Goal: a density of 4.94 g/cm³ for BaSiO3 (Amm2), within 0.01 g/cm³, by varying the biaxial strain in the (001) plane. All runs use MACE-MPA-0 in MACE. Calculations can be run at -2, -1, 0, +1 and +2 % and at no other settings.

At 0 %, the first calculation gives 5.08 g/cm³. The current value is too high. Since stretching a crystal usually lowers its density, the next run uses +2 %, which gives 4.94 g/cm³. The result lies within the tolerance of the target, and the search stops after two runs.